Screening crystals of three elements for a target basal-plane lattice thermal conductivity at 300 K

The search covers 12 crystals of three elements for a basal-plane lattice thermal conductivity at 300 K of 18 W/(m K) ± 1 W/(m K). Each candidate is calculated separately with PBEsol in the unnamed code.

Each candidate's mean atomic mass is known in advance:

```
candidate  structure  mean atomic mass (u)
Hg6SeS5         P3m1                120.23
MgTiO3           R3c                 24.03
AlIn2As3        P3m1                 80.23
LaLuO3         P-6m2                 72.38
AlIn4As5         R3m                 86.09
GaIn2Bi3       I-4m2                154.38
Ga3In2P5         R3m                 59.37
Hg2SeS         I-42d                128.05
Cd3Se2S         P3m1                 87.87
Ga3As2P        I-4m2                 65.00
MgHgTe2         P3m1                120.02
CdPbAs2        I-42d                117.36
```

For crystals of three elements, earlier results link a higher mean atomic mass to a lower basal-plane lattice thermal conductivity at 300 K in most cases. This trend guides which candidate comes next.

Starting with MgHgTe2, the calculated basal-plane lattice thermal conductivity at 300 K is 2 W/(m K). To raise the value, Ga3As2P (mean atomic mass 65.00 u, so lower) is tried: 34 W/(m K). Linear estimate: mean atomic mass near 92.51 u. The nearest remaining candidate, Cd3Se2S at 87.87 u, gives 6 W/(m K). A straight-line estimate gives a mean atomic mass of about 78.07 u. Of the remaining candidates, AlIn2As3 at 80.23 u is nearest. Result: 18 W/(m K). The result lies within the tolerance, so the search stops at this crystal.